## Searching crystals of space group I4_1/a for a crystal with a given refractive index

Our aim is a crystal with a refractive index of 1.902, within 0.020, among 16 crystals of space group I4_1/a. We calculate candidates one after the other with PBEsol in VASP 6.6.1.

For each candidate, the band gap is already known from earlier calculations:

```
candidate	band gap (eV)
BaMoO4	4.0
CaMoO4	3.4
LuVO4	2.5
YAsO4	3.8
LiLuF4	7.2
YNbO4	3.8
InAsO4	1.4
CaSO4	6.1
ZrSnO4	3.2
YTaO4	4.3
WPbO4	3.1
YVO4	2.7
NaReO4	3.5
BaWO4	4.6
CaSeO4	3.4
AgReO4	1.8
```

For crystals of space group I4_1/a, earlier results show that the refractive index mostly falls as the band gap rises, with a larger band gap giving a lower refractive index. This steers the search.

We start with InAsO4, which gives 2.198. The last value lies above the target, so the next candidate needs a larger band gap. We choose ZrSnO4 (3.2 eV), which gives 2.303. ZrSnO4 does not follow the rule of thumb: its result moves away from the target. Other factors besides band gap play a part, and we keep searching. To bring the value down, we take CaSO4, a crystal with a larger band gap of 6.1 eV. The result is 1.734. A linear estimate from the last two results suggests a band gap of roughly 5.2 eV. The closest remaining candidate is BaWO4, with 4.6 eV, whose calculation yielded 1.891. The result identifies this crystal as the one sought, which completes the search.